For BC2N (P222_1), the strain along [001] under uniaxial stress is sought at which the mean nearest-neighbour distance equals 1.5436 Å within a tolerance of 0.0006 Å. The calculations use PBEsol in VASP. At settings other than -1, 0, +1 and +2 %, no runs could be done.

The search begins at 0 %, where the result is 1.5472 Å.

The current result is too high, and stretching a crystal usually moves its atoms apart. This fixes the side on which the next setting is chosen. At -1 % the calculation gives 1.5434 Å.

With this value the tolerance is met, and the search is complete.

Interpolation between the runs places a value of exactly 1.5436 Å at about -0.95 %.